In this example we had 13 films that contain nitrogen and wanted to find one with a density of states near the Fermi level of 0.71 states/eV per atom, within 0.03 states/eV per atom. We calculated the density of states near the Fermi level with r2SCAN in VASP, one candidate at a time.

For each candidate, the mean nearest-neighbour distance was available from earlier calculations, and we gathered these values into the table below.

| candidate | crystal structure | film | mean nearest-neighbour distance (Å) |
|---|---|---|---|
| Hf2CN(11-20) | R-3m | 8.1 Å | 2.1753 |
| HfTiCN(110) | P4/mmm | 4.4 Å | 2.1284 |
| CaN2(100) | I4/mmm | 8.9 Å | 1.6235 |
| InN(001) | rock salt | 9.3 Å | 2.3160 |
| ZrN(001) | rock salt | 13.7 Å | 2.2381 |
| Ca2N(11-20) | R-3m | 3.6 Å | 2.1999 |
| ZrTi2CN2(110) | I4/mmm | 6.6 Å | 2.0966 |
| Hf4CN(010) | Cmmm | 3.8 Å | 2.2077 |
| HfN(001) | rock salt | 13.5 Å | 2.2021 |
| Nb3CN2(001) | Immm | 9.4 Å | 2.1240 |
| ScTi2N3(010) | Immm | 4.3 Å | 2.0768 |
| ZrTiN(100) | Pmn2_1 | 6.3 Å | 2.0370 |
| HfTi2CN2(010) | Immm | 8.8 Å | 2.1111 |

Among films that contain nitrogen, a larger mean nearest-neighbour distance had mostly gone together with a lower density of states near the Fermi level in earlier results. This pattern helped us decide which candidate to try.

The search started with Hf4CN(010). The calculation gave 0.91 states/eV per atom. Too high. We moved to a crystal with a larger mean nearest-neighbour distance and chose InN(001), at 2.3160 Å. Its result was 0.13 states/eV per atom. The last two results defined a straight line, which met the target at a mean nearest-neighbour distance of about 2.2355 Å. We chose ZrN(001) (2.2381 Å) as the closest match and obtained 0.30 states/eV per atom. The results and the rule behind the search told us that the wanted crystal should have a mean nearest-neighbour distance between 2.2077 Å and 2.2381 Å. Since no candidate we had not yet tried lay in that range, we stopped there. Of the crystals we computed, Hf4CN(010) came closest, with a value of 0.91 states/eV per atom.